## On the biaxial strain in the (11-20) plane required for a given volume per atom of SiGe5 (P3m1)

To find the biaxial strain in the (11-20) plane at which SiGe5 (P3m1) has a volume per atom of 22.904 Å³ (within 0.040 Å³), I ran a series of Tersoff calculations in LAMMPS 22 Jul 2025. No settings other than 0, +0.75, +1.5 and +2.25 % can be used for the runs.

At 0 %, the calculation gives 22.163 Å³.

Because stretching a crystal usually gives it more volume, and the current value is too low, the appropriate next step is +0.75 %. The run there gives 22.419 Å³.

Drawing a straight line through the two most recent points puts the target near +2.17 %, so the next run is at +2.25 %, the closest setting available, and it yields 22.930 Å³.

The result is within the tolerance, which ends the search after three runs.